The question for ScGeSbSe4 (I-4m2) is at which strain along [001] under uniaxial stress its density reaches 5.35 g/cm³, within 0.01 g/cm³. I am answering it with r2SCAN calculations in the unnamed code. I have set up calculations at -2.4, -1.2, 0, +1.2 and +2.4 % only. Settings between these values are not possible.

My first calculation was at +2.4 %. The result is 5.19 g/cm³. The value so far was too low. Since stretching a crystal usually lowers its density, I moved to +1.2 %, on the side this points to, and obtained 5.24 g/cm³. From a straight line through the two most recent points, the target should be near -1.4 %. Running at -1.2 %, the closest available setting, gives 5.35 g/cm³. This meets the target within the tolerance, so I concluded the search after three runs.